This section describes a search for the strain along [0001] under uniaxial stress that brings the density of WMo3N4 (P-6m2) to 11.321 g/cm³, with a tolerance of 0.010 g/cm³. All runs use LDA in SIESTA 5.4.2. No setting other than -4.5, -3, -1.5 and 0 % can be used in a run.

A first calculation at 0 % yields 11.234 g/cm³. So far the result is too low. It is known that stretching a crystal usually lowers its density. The search is therefore moved to -1.5 %, and 11.319 g/cm³ is obtained. The search therefore ends, the target of 11.321 g/cm³ having been reached within the tolerance after two runs.